Which of these 14 sheets that contain indium reaches a band gap of 0.21 eV, to within 0.04 eV? Candidates were calculated one by one, PBE+D3(BJ) in VASP 6.6.1.

The mean nearest-neighbour distance of each candidate is known from earlier calculations:

| candidate | form | mean nearest-neighbour distance (Å) |
|---|---|---|
| InAgI4 | 3 layers | 2.94 |
| AlInS3 | 3 layers | 2.40 |
| InBi2SbTe3Se3 | single layer | 2.85 |
| InSb3Te6 | 2 layers | 2.99 |
| MgIn2Se4 | 2 layers | 2.58 |
| ScInTe2S | parallel, S over In | 2.76 |
| GaInSeS | parallel, S over a hollow | 2.51 |
| Ga2In2TeS3 | 2 layers | 2.46 |
| GaInTe2 | parallel, Te over Ga | 2.70 |
| InSbTe2Se | parallel, Te over In | 2.93 |
| AlInCdS4 | 2 layers | 2.38 |
| InSb | 2 layers | 2.97 |
| NbInP2Br2 | 2 layers | 2.53 |
| InAsS4 | 2 layers | 2.45 |

Earlier results for sheets that contain indium show that those with a larger mean nearest-neighbour distance mostly have a smaller band gap. That guides the choice here. First candidate: GaInSeS, with a band gap of 1.22 eV. That is above target. Next is InSb3Te6, with a larger mean nearest-neighbour distance of 2.99 Å. Result: 0.19 eV. This crystal meets the target within the tolerance. Total: two runs.